## Density across crystals that contain beryllium: a targeted search

This experiment searches 8 crystals that contain beryllium for a density of 3.551 g/cm³, with a tolerance of 0.090 g/cm³. The density of each candidate is obtained separately with r2SCAN0 in VASP. Below is the known mean atomic mass of every candidate.

```
candidate	structure	mean atomic mass (u)
HfBeAg2S4	I-42m	66.44
MgBeCd2Te4	P3m1	96.07
BeO	rock salt	12.51
MgZn2BeTe4	P3m1	84.31
BeS	zinc blende	20.54
BeAg2SnS4	I-42m	58.96
MgBeHg2Te4	P3m1	118.11
BeO	zinc blende	12.51
```

Earlier results for crystals that contain beryllium show that those with a higher mean atomic mass mostly have a higher density. This guides the choice of candidates.

The first candidate is HfBeAg2S4, and its density comes out at 5.213 g/cm³.

Since the value lies above the target, BeO (rock salt) is chosen for its lower mean atomic mass of 12.51 u. Its result is 3.558 g/cm³.

This crystal is therefore the one sought, and no further candidates are examined.